**Screening crystals that contain oxygen for a target density**

Which of 13 crystals that contain oxygen has a density of 7.797 g/cm³, within 0.100 g/cm³? The density is calculated with WC in SIESTA, one candidate at a time. Listed below: the known mean atomic mass of all candidates.

| candidate | mean atomic mass (u) |
|---|---|
| SrCaZr2O6 (Cmmm) | 40.61 |
| Zr2HfTiO8 (C222) | 44.73 |
| ZnAu2SnO4 (P-3m1) | 80.25 |
| Sc2AlInO6 (R3) | 32.77 |
| VO2 (P4_2/mnm) | 27.65 |
| TaNbO5 (I4mm) | 50.55 |
| Sr2ZrTiO6 (Amm2) | 41.03 |
| SrTiO3 (I4/mcm) | 36.70 |
| GeSnO4 (I4_1md) | 42.56 |
| SnSiO4 (I4_1/amd) | 35.13 |
| SrCaPt3O8 (R3m) | 64.69 |
| LaNbO4 (P2/c) | 49.30 |
| HfGeO4 (Cmmm) | 52.52 |

Earlier results for crystals that contain oxygen show that those with a higher mean atomic mass mostly have a higher density. This guides the choice.

A first calculation, for TaNbO5, returns 4.452 g/cm³. Since the result falls short of the target, ZnAu2SnO4 follows, with a higher mean atomic mass of 80.25 u, and yields 9.470 g/cm³. Linear estimate: a mean atomic mass near 70.35 u. The closest remaining candidate is SrCaPt3O8 at 64.69 u, which yields 7.838 g/cm³. This crystal is the one sought, matching 7.797 g/cm³. The search ends after three runs.